Which of the crystals of space group Cm that contain arsenic has the wanted Young's modulus?

The task: find, among 8 crystals of space group Cm that contain arsenic, a crystal whose Young's modulus is 58.08 GPa, within 2.00 GPa. Each candidate gets its own PET-OMat-S calculation in UPET. We already know the formation energy of each candidate from previous calculations. The values are as follows.

| candidate | formation energy (eV/atom) |
|---|---|
| Ga2InSbAs2 | -0.226 |
| In2B3Sb3As2 | 0.227 |
| Al5As3P2 | -0.535 |
| AlGaIn3As4P | -0.299 |
| Al3Ga2As2P3 | -0.486 |
| Ga3In2SbAs4 | -0.243 |
| Al3Ga3As4P2 | -0.440 |
| NbAsI | -0.223 |

The choice follows a trend seen in earlier results for crystals of space group Cm that contain arsenic. Those with a higher formation energy mostly have a lower Young's modulus.

We start with Al3Ga2As2P3, whose Young's modulus comes out at 109.66 GPa. That is too high, so we turn to a crystal with a higher formation energy: In2B3Sb3As2, with 0.227 eV/atom. It gives 58.46 GPa. So this is the crystal we want. The search takes two runs in total.